**Searching films with (010) faces for a target ionisation energy**

The search covers 14 films with (010) faces and looks for an ionisation energy of 5.81 eV ± 0.10 eV. Each candidate gets its own HSE06@PBE calculation in GPAW 26.7.0. A prior relaxation with r2SCAN supplies the structures used here. Earlier calculations supply the band gaps listed here for all candidates.

| candidate | crystal structure | film | band gap (eV) |
|---|---|---|---|
| In4AsP3(010) | Cm | 6.3 Å | 1.8 |
| NaHO(010) | P2_1/m | 8.4 Å | 4.3 |
| KClO3(010) | P2_1/m | 16.8 Å | 6.9 |
| Al2InSb3(010) | Imm2 | 20.2 Å | 1.2 |
| AlIn2Sb3(010) | Imm2 | 13.6 Å | 1.3 |
| Al2Ga2AsP3(010) | Cm | 7.9 Å | 2.0 |
| ZrHfO4(010) | Pc | 10.5 Å | 5.9 |
| ZrGeO4(010) | Cmmm | 13.4 Å | 3.1 |
| AlGa3As2P2(010) | Cm | 9.8 Å | 1.5 |
| Al2GaAs2P(010) | Imm2 | 11.9 Å | 1.8 |
| Na5LiC6(010) | Imm2 | 18.2 Å | 4.5 |
| In2O3(010) | Pbcn | 5.5 Å | 2.0 |
| SiGe(010) | Cm | 3.9 Å, H-capped | 2.8 |
| TaTlS3(010) | Pnma | 3.5 Å | 2.4 |

In films with (010) faces, a larger band gap usually comes with a higher ionisation energy, according to earlier results. The search relies on this.

The first calculation treats In2O3(010) and yields 7.56 eV.

The value is too high. Next comes Al2InSb3(010), with a smaller band gap of 1.2 eV, and it gives 4.99 eV.

From a straight line through the last two points, the target falls at a band gap of about 1.5 eV. We take AlGa3As2P2(010) (1.5 eV), the nearest one left, and get 5.63 eV.

That is too low, so the next candidate has a larger band gap: In4AsP3(010), at 1.8 eV. It gives 5.79 eV.

The result matches the target of 5.81 eV within the tolerance. This is the crystal the search looks for.